The task: find the pressure at which Cd2Sn2TeS3 (Pmmm) has a change in volume per atom of −5.28 %, to within 0.30 %. We compute with PBE in VASP 6.6.1. Only 1, 2, 3 and 4 GPa are available as settings for the runs.

At 4 GPa, the first calculation yields −6.13 %. Since the first run sits at the end of the range and falls short, the next step goes the only way left. We try 2 GPa and obtain −3.34 %. The linear estimate from the last two runs points to about 3.4 GPa. We run at 3 GPa, the closest available setting, and obtain −4.79 %. Neither 3 GPa nor 4 GPa gives a result within the tolerance, although the target −5.28 % lies between them and no setting exists in between. The best available choice is 3 GPa, with −4.79 %. A linear estimate puts the target near 3.4 GPa.